This part concerns GaSe (single layer). Using PBEsol+D3 calculations in GPAW 26.7.0, I search for the biaxial strain in its plane at which its electron affinity is 4.134 eV, give or take 0.020 eV. My runs are restricted to 0, +0.75, +1.5 and +2.25 %.

At +1.5 % I get 3.985 eV. The value is below the target, and with a single point I cannot tell which way to move. I tried +2.25 % next and got 4.122 eV. This meets the target within the tolerance, so I concluded the search after two runs.